This section locates, by PET-OMat-S calculations in UPET 0.3.1, the pressure for which the lattice parameter a of GaIn4Sb4As (R-3m) equals 4.121 Å within 0.003 Å. Calculations are available only at 0, 0.5, 1 and 2 GPa.

Starting at 0 GPa, we obtain 4.157 Å. It is known that pressure usually shortens the lattice parameters. As the result was too high, the search moved to 1 GPa and obtained 4.122 Å. This result lies within the tolerance, which ends the search after two runs.